The aim is to find, among 9 sheets that contain lead, one with an energy above the bulk of 0.297 J/m², within 0.020 J/m². Candidates are calculated one after the other with r2SCAN+rVV10 in the unnamed code. The table lists the layer spacing of every candidate, taken from earlier calculations.

| candidate | form | layer spacing (Å) |
|---|---|---|
| PbBi2Te4 | 2 layers | 14.2850 |
| PbI2 | 2 layers | 7.0814 |
| PbBr2 | 4 layers | 6.2605 |
| SnPbTeSe2 | 2 layers | 10.1461 |
| SnPb3O4 | 2 layers | 5.0739 |
| ZnPbO2 | 4 layers | 4.3511 |
| SiPbTeC | 2 layers | 8.4400 |
| PbSeO3 | 3 layers | 4.1947 |
| PbSnS2 | 3 layers | 5.8489 |

The choice of the next candidate follows a trend from earlier results for sheets that contain lead: where the layer spacing is larger, the energy above the bulk is mostly lower.

The calculation for SnPbTeSe2 comes first and yields 0.388 J/m². This is too high, so the next candidate has a larger layer spacing: PbBi2Te4, with 14.2850 Å. It gives 0.295 J/m². The crystal meets the criterion, so no further candidate is needed. Total: two runs.